This section determines the thickness of a hydrogen-capped film with (110) faces for which Sn (diamond) has a band gap of 0.740 eV, with a tolerance of 0.050 eV. The calculations were done with GPAW 26.7.0 at the LDA level. Permitted settings for the runs: 4.7, 7.1, 9.5 and 11.8 Å.

Run 1 at 9.5 Å gives 0.547 eV. The value is too low, and the direction of change is not yet known, so a second run is made at 4.7 Å, giving 1.318 eV. Since the results at 4.7 Å and 9.5 Å bracket the target, 7.1 Å is tried next and yields 0.770 eV. This is within the tolerance, and the search ends.